The question addressed here is at which pressure the band gap of ZnCdTe2 (P-4m2) reaches 1.831 eV, within 0.020 eV, and it is answered by HSE06@PBE calculations in GPAW 26.7.0. The geometries were not relaxed anew here, but taken from an earlier relaxation with r2SCAN. Calculations are available only at 0, 1.5, 3 and 4.5 GPa, so the answer can be given only in terms of these settings.

The first setting tried is 0 GPa, which gives 1.576 eV. The opening run used a setting at the limit of the range, and its value turned out to be too low. This left only one side of the range open, so the search moved on to 1.5 GPa, where the value was 1.708 eV. A linear estimate based on the last two runs puts the target near 2.9 GPa. Since the closest setting available is 3 GPa, the run is made there, with a result of 1.825 eV. No further calculation is required, as this result already lies within the tolerance.